The question is which of 15 crystals of space group R3m that contain silicon has a mean nearest-neighbour distance of 2.55 Å, within 0.02 Å. The mean nearest-neighbour distance is calculated for one candidate at a time with PBE in CP2K.

The mean atomic mass is already known for every candidate and is listed below.

\begin{tabular}{lr}
\hline
candidate & mean atomic mass (u) \\
\hline
Si2Ge5Sn & 67.25 \\
ZrSi3Ge2C2 & 43.10 \\
HfSi3O8 & 32.56 \\
Si6SnPb & 61.80 \\
Si3Ge2C5 & 28.96 \\
Si9Sn & 37.15 \\
Ti2Si3C5 & 24.00 \\
Si3Sn2C5 & 38.17 \\
CoAgSi2As2 & 62.14 \\
SiGe2Pb & 95.14 \\
SiGe3 & 61.49 \\
Ta2Nb2SiC3 & 76.48 \\
Ta4Si3 & 115.44 \\
Si4SnC5 & 29.11 \\
Si3Pb2C5 & 55.87 \\
\hline
\end{tabular}

Since earlier results for crystals of space group R3m that contain silicon show that a higher mean atomic mass mostly comes with a larger mean nearest-neighbour distance, that relation is used to decide which candidate to try. The search begins with Si9Sn, for which the mean nearest-neighbour distance is 2.38 Å. Being too low, this calls for a candidate with a mean atomic mass that is higher. Si3Pb2C5, at 55.87 u, gives 1.97 Å. For Si3Pb2C5 the value went the wrong way despite the rule of thumb, which shows that the mean atomic mass alone does not decide the outcome. Even so, the search goes on. Being too low, this calls for a candidate with a mean atomic mass that is higher. Ta4Si3, at 115.44 u, gives 2.54 Å. This is the crystal we were looking for, so the search stops here.